This search covers 8 crystals of space group Pmm2 that contain phosphorus. We seek a bulk modulus of 48.81 GPa within 0.60 GPa. Each candidate is calculated in turn with PET-OMat-S in UPET. Known values of volume per atom from earlier calculations:

| candidate | volume per atom (Å³) |
|---|---|
| Al5GaAs5P | 23.10 |
| GaIn3SbP3 | 27.08 |
| Al5InAs4P2 | 23.49 |
| Ga4SbAs2P | 24.46 |
| ZnSnSbP | 27.78 |
| AlGaIn2As2P2 | 24.94 |
| ZnSiSbP | 23.54 |
| ZnSnAsP | 24.71 |

This trend holds for crystals of space group Pmm2 that contain phosphorus in earlier results: a larger volume per atom mostly means a lower bulk modulus. It guides the next choice.

The first candidate is ZnSiSbP. Its bulk modulus comes out at 61.93 GPa. Since the value is too high, we try GaIn3SbP3. Its volume per atom of 27.08 Å³ is larger. The result is 52.72 GPa. Too high, so a crystal with a larger volume per atom is tried: ZnSnSbP, at 27.78 Å³, which gives 48.64 GPa. This crystal matches the target of 48.81 GPa. No further candidates are needed.